# Fermi velocity of TiH2 (I4/mmm) as a function of pressure

We seek the pressure that brings the Fermi velocity of TiH2 (I4/mmm) to 2.901 ×10⁵ m/s, within 0.020 ×10⁵ m/s, using r2SCAN calculations in the unnamed plane-wave code. Only the settings 0, 2.5, 5 and 7.5 GPa are available for calculation.

First run, at 0 GPa: 2.785 ×10⁵ m/s. Since the first run already sat at an end of the range and came out too low, every remaining candidate lies on one side of it. Next: 5 GPa. Result: 2.998 ×10⁵ m/s. The last two runs, joined by a straight line, put the target near 2.7 GPa. Run at 2.5 GPa, the closest available: 2.894 ×10⁵ m/s. That meets the target of 2.901 ×10⁵ m/s within the tolerance, so no further run is needed.